Target: Drude plasma energy of 3.457 eV for ScP (rock salt), within 0.040 eV. Setting to vary: pressure. Calculations with r2SCAN in the unnamed plane-wave code. We can compute at 0, 4, 8 and 16 GPa and at no other settings.

First calculation at 0 GPa gives 2.684 eV. The value from the first run was too low. That run was already at an end of the available settings. So the search moves to the one side left. Next is 4 GPa, with 2.922 eV. From a straight line through the last two results: about 13.0 GPa. Nearest setting, 16 GPa, gives 3.454 eV. Close enough to 3.457 eV. Search done after three runs.